**A target maximum zone-centre phonon frequency without LO shift among crystals that contain iron**

Our search covers 10 crystals that contain iron. The target is a maximum zone-centre phonon frequency without LO shift of 264 cm⁻¹ with a tolerance of 6 cm⁻¹. Each step is one calculation with SevenNet-0 in SevenNet.

The mean atomic mass is already known for every candidate. It is listed below.

| candidate | structure | mean atomic mass (u) |
|---|---|---|
| KSrFe4As4 | C2/m | 65.0 |
| Ti4CrFe2Pt | R3m | 68.8 |
| Fe2CoNi4Pd | Pmmm | 64.0 |
| HfVFe2 | Heusler | 85.3 |
| Ti2FeCoSb2 | R3m | 75.7 |
| Ca2FeMoSi2 | P-4m2 | 48.0 |
| Fe2SiGe | P2_1 | 53.1 |
| Fe2Co2NiPt | P4mm | 80.6 |
| MnAlFeSb | P2_1 | 64.9 |
| MnFeNi3Pd3 | P-4m2 | 75.8 |

Earlier results for crystals that contain iron show that those with a higher mean atomic mass mostly have a lower maximum zone-centre phonon frequency without LO shift. We use this to guide the choice. We begin with Ti2FeCoSb2. Its maximum zone-centre phonon frequency without LO shift comes out as 215 cm⁻¹. The value is below the target. We therefore choose Ti4CrFe2Pt, which has a lower mean atomic mass of 68.8 u, and obtain 247 cm⁻¹. The last two results define a straight line. It reaches the target at a mean atomic mass of roughly 65.1 u, so we take KSrFe4As4, with 65.0 u. The result is 272 cm⁻¹. In all, three runs were made, and none produced the crystal we were after. The rule that steered the search, read together with these results, places the wanted mean atomic mass between 65.0 u and 68.8 u. No untried candidate has a value there. The closest was KSrFe4As4, at 272 cm⁻¹.